Tuning the band gap of ScInCdO4 (R3m) through the pressure

The question is at which pressure the band gap of ScInCdO4 (R3m) reaches 1.39 eV, within 0.01 eV. It is answered by LDA calculations in the unnamed code. Runs can be performed at the following settings only: 0, 2.5, 5, 7.5 and 10 GPa.

A starting run at 0 GPa yields 1.31 eV. Too low a value was returned by the first run, made at an extreme setting. This left settings on a single side, of which 2.5 GPa was taken next. It gave 1.35 eV.

From a straight line through the last two results, the target is expected near 5.0 GPa. The run is made at 5 GPa and gives 1.39 eV. The target of 1.39 eV is reached within the tolerance. No further settings were tried.